The task is to find, among 16 crystals of space group R3m, a crystal with an effective hole mass of 0.886 mₑ within 0.030 mₑ. We calculate one candidate after another with PBE+D3(BJ), using GPAW 26.7.0. The table below lists the minimum direct gap for each candidate, taken from earlier calculations.

| candidate | minimum direct gap (eV) |
|---|---|
| CdPbTe2 | 0.862 |
| AuBiAsCl | 1.009 |
| MoSeS | 1.652 |
| WS2 | 1.927 |
| Zn2AsI | 0.372 |
| Sb3AsSe3 | 1.149 |
| Bi2Te2Se | 0.349 |
| GaInS2 | 0.946 |
| AlBBiAs | 0.329 |
| BiAsTeSe2 | 0.408 |
| Y2TeSeO | 1.049 |
| YInSe2S | 1.744 |
| MoS2 | 1.752 |
| MoSe2 | 1.524 |
| GaInTeSe | 0.389 |
| LuCuH2F2 | 1.861 |

Earlier results for crystals of space group R3m show that those with a larger minimum direct gap mostly have a larger effective hole mass. I use this to guide the choice.

The first candidate is YInSe2S, and its effective hole mass is 0.628 mₑ. The value falls short of the target. We therefore try LuCuH2F2, which has a larger minimum direct gap of 1.861 eV, and obtain 0.874 mₑ. That is close enough to 0.886 mₑ, and the search ends with this crystal.